## Matching a wanted bulk modulus within a set of crystals of three elements

We want to find, among 13 crystals of three elements, a crystal whose bulk modulus is 49.4 GPa, allowing 8.0 GPa. The bulk modulus is calculated for one candidate after another with SevenNet-l3i5 in SevenNet. Earlier calculations give the volume per atom of each candidate, as listed below.

```
candidate  structure  volume per atom (Å³)
AlGaS3           R-3                 18.10
Cd4Te3Se       P-43m                 34.79
Ca4ZrO6         R-3c                 14.21
TaSbO5          Amm2                 14.14
Cs2MoCl6       Fm-3m                 32.89
HfMo4N5         C2/m                 10.88
MnCo5Pt2      I4/mmm                 12.38
Si4GeSn         Imm2                 23.20
TiCrC2          R-3m                  9.24
NiIrSi4         R-3m                 14.61
GaAlAs2        P-4m2                 23.80
CaZn2O3           C2                 13.98
FeTeS         Pmn2_1                 16.97
```

Among crystals of three elements, a larger volume per atom has mostly gone with a lower bulk modulus in earlier results. We use this to decide which candidate to try. First we calculate AlGaS3 and obtain 90.0 GPa. Since the value is too high, we pick a candidate with a larger volume per atom. That is GaAlAs2, at 23.80 Å³, which yields 62.6 GPa. Too high. The next candidate, Cs2MoCl6, has a larger volume per atom of 32.89 Å³ and gives 10.4 GPa. Let us take stock. The results so far, read together with the guiding rule, place the wanted volume per atom between 23.80 Å³ and 32.89 Å³, with 49.4 GPa as the aim. No candidate we have not yet tried falls inside that window, so the search stops here. The nearest we came was 62.6 GPa, for GaAlAs2.